A search among crystals that contain zinc for a chosen band gap

Which of 15 crystals that contain zinc has a band gap of 3.29 eV, within 0.10 eV? The band gap is calculated for one candidate at a time, with SCAN in VASP 6.6.1. Each crystal structure was first relaxed with PBE, then used in these calculations.

For every candidate, the mean atomic mass is known in advance:

```
candidate  structure  mean atomic mass (u)
CdZnS2           R3m                 60.48
ZnCdTe2          R3m                108.25
ZnCoNiSn        P4mm                 75.43
LaZn       CsCl type                102.14
ZnCuO2          P3m1                 40.23
ZrZnP          P-62m                 62.53
ZnGeAsN         P3m1                 56.73
ZnSnO2          R-3m                 54.02
ZnS           P6_3mc                 48.72
Mg2ZnO3         Immm                 27.00
ZnBeSe2        I-42d                 58.08
Zn5CdSeS5       P3m1                 56.55
MgZnGe2O6         R3                 33.09
ZnSiCl6          R-3                 38.27
Zn3Pt4Ge3       P2/m                119.43
```

The choice is guided by earlier results. In crystals that contain zinc, a higher mean atomic mass mostly comes with a smaller band gap. The first candidate is ZnGeAsN. Its band gap comes out at 0.00 eV. This falls short. A lower mean atomic mass should help, so Mg2ZnO3 is tried. Its mean atomic mass is 27.00 u, its result 3.30 eV. Close enough. This is the crystal with a result near 3.29 eV, and no more candidates are needed.